# Screening crystals that contain oxygen by density

To find which of 16 crystals that contain oxygen reaches a density of 4.70 g/cm³ within 0.10 g/cm³, calculations with SevenNet-0 in SevenNet 0.13.0 are made candidate by candidate.

The following table gives the known mean atomic mass of each candidate.

```
candidate      structure  mean atomic mass (u)
Ba2Zr3PbO9        P4/mmm                    60
BiVO4           I4_1/amd                    54
SrCaHf2O6           Pmm2                    58
MgSiSnO5            Amm2                    31
HfWO5               Pmm2                    63
TiSiO4            Pmn2_1                    23
Al4CdCuO8          F-43m                    29
La2TeO2           I4/mmm                    87
SrSnO3            I4/mcm                    51
Zr2NbO6             Immm                    41
SrCuSO              Pmmm                    50
CsKZnS2O6            R3m                    36
Cu2O        antifluorite                    48
BaSrIn2O5             Cc                    59
Zr2HfSn3O9          Cmmm                    57
Ba2SrHf3O9          Cmmm                    69
```

Since earlier results for crystals that contain oxygen show a higher mean atomic mass mostly going with a higher density, the candidates are chosen accordingly.

To begin with, BaSrIn2O5 is calculated and yields 5.83 g/cm³. Since the result is too high, the next candidate has a lower mean atomic mass. This is Cu2O, at 48 u, and it gives 6.82 g/cm³. With Cu2O, the result moved further from the target, against the guide, so the mean atomic mass alone does not settle the matter. The search goes on. With the result above the target, TiSiO4 is chosen for its lower mean atomic mass of 23 u. It gives 4.16 g/cm³. On a straight line through the two latest results, the target lies near a mean atomic mass of 28 u. Among the remaining candidates, Al4CdCuO8 (29 u) is closest and yields 4.72 g/cm³. Since this is within the tolerance of the target value, this crystal is the one that was looked for, found after four runs.